To find the biaxial strain in the (010) plane at which Hf3Nb3CrN7 (Cm) has a strain normal to the plane of 1.151 % (within 0.100 %), I ran a series of LDA calculations with VASP. Runs are only possible at -1.5, -0.75, +0.75 and +1.5 %, so the answer has to come from one of those settings.

At +1.5 %, the first result is -1.055 %. Because a crystal that is stretched in a plane usually gets thinner across it, a result that is too low points toward -0.75 %. Running that setting gives 0.541 %.

From a straight line through the last two runs, the target should be met at around -1.61 %. The closest setting is -1.5 %, and it gives 1.091 %. That is within the tolerance of the target, so the search stops here.